Finding a crystal with a given effective hole mass among crystals that contain tin

Of 15 crystals that contain tin, which reaches an effective hole mass of 3.38 mₑ (tolerance 0.10 mₑ)? Each candidate is calculated in turn with LDA in SIESTA 5.4.2. Geometries come from an earlier relaxation with r2SCAN.

Known minimum direct gap per candidate, taken from previous calculations:

```
candidate,minimum direct gap (eV)
Li2SnO3 (Cmc2_1),2.160
ZnSn2Pb3S6 (P4mm),0.308
Sn2Bi2O7 (Fd-3m),2.897
SnSiO4 (C222_1),2.947
Ge4SnTe2Se3 (I4mm),0.486
ZnAg2SnS4 (Pmn2_1),0.364
Mg2SnF6 (P-62m),4.137
ZrSnO3 (P4mm),2.081
Mg2GeSnO4 (Cm),2.210
Ti3SnPb2O9 (P4/mmm),1.326
Si5SnC6 (R3),2.563
TiSnPb2O6 (Fm-3m),2.537
SiGe2SnO8 (Cmmm),1.626
Si6SnC7 (R3m),2.349
ZrSnO4 (Pnc2),2.906
```

Guide for the search: in crystals that contain tin, earlier results pair a larger minimum direct gap mostly with a larger effective hole mass.

The first candidate, SiGe2SnO8, gives 1.38 mₑ.

A larger minimum direct gap should raise the result. Candidate SnSiO4 (2.947 eV) gives 3.34 mₑ.

This crystal meets the target within tolerance, found after two runs. End of search.